### Which biaxial strain in the (001) plane gives Sr3Zr3In2N2 (P-4m2) the mean nearest-neighbour distance we want

This search looks for the biaxial strain in the (001) plane that gives Sr3Zr3In2N2 (P-4m2) a mean nearest-neighbour distance of 2.507 Å, within 0.002 Å. All runs use PBEsol in Quantum ESPRESSO 7.5. Runs can only be done at the following settings: -2.4, -1.2, 0, +1.2 and +2.4 %.

Starting at 0 %, we get 2.520 Å. So far the result is too high. The physics helps here: stretching a crystal usually moves its atoms apart. Following that, we go to -2.4 %, which gives 2.501 Å. From a straight line through the last two points, the target should be at roughly -1.6 %. At -1.2 %, the nearest setting, we get 2.510 Å. This search finishes without a setting inside the tolerance. The closest result is 2.510 Å, from -1.2 %. The target of 2.507 Å falls between the results of the neighbouring settings -2.4 % and -1.2 %, and a straight-line estimate places it near -1.6 %.